Which of the crystals that contain gallium has the wanted formation energy

This section searches 12 crystals that contain gallium for one with a formation energy of -0.4388 eV/atom. A deviation of 0.0100 eV/atom is allowed. Each candidate is calculated separately with MACE-MPA-0 in MACE.

We begin with known values. The following table gives the volume per atom of each candidate from earlier calculations.

```
candidate,volume per atom (Å³)
BaGaSnH (P3m1),24.3
GaInTeSe (Ima2),29.5
Ti4Al3Ga (Pmmm),16.0
Ga2InB2Sb5 (R3m),26.1
Ga5AsP2N2 (I-4m2),17.4
Ga7InAs3P5 (Cm),22.6
GaSb (wurtzite),29.7
Ga5Sb4P (Imm2),27.7
YGaO3 (R-3c),11.4
Ga2In4Sb3P3 (Cm),28.8
Al2Ga2As3P (R3m),22.8
Ga2InAs2P (P3m1),24.7
```

Earlier results for crystals that contain gallium show a trend. Those with a larger volume per atom mostly have a higher formation energy. We use this to guide the choice.

1. First, Ga5AsP2N2 is calculated. The result is -0.2272 eV/atom.
2. This is too high. The next choice is Ti4Al3Ga, which has a smaller volume per atom of 16.0 Å³. Its result is -0.4318 eV/atom.

This crystal meets the target. No further candidates need to be checked.